# Search over biaxial strain in the (0001) plane for a set volume per atom in ScAlO3 (R3c)

At what biaxial strain in the (0001) plane does the volume per atom of ScAlO3 (R3c) reach 9.86 Å³, within 0.02 Å³? Calculations with rigid-ion Morse in LAMMPS 22 Jul 2025 answer this. Only -1.6, -0.8, 0, +0.8 and +1.6 % can be used as settings.

The first calculation is done at 0 %. It gives 10.04 Å³. So far the result is too high. Since stretching a crystal usually gives it more volume, the search moves to −1.6 %. The value there is 9.85 Å³. This is within the tolerance of the target. The search ends. The setting for exactly 9.86 Å³ is about −1.516 %, by interpolation between runs.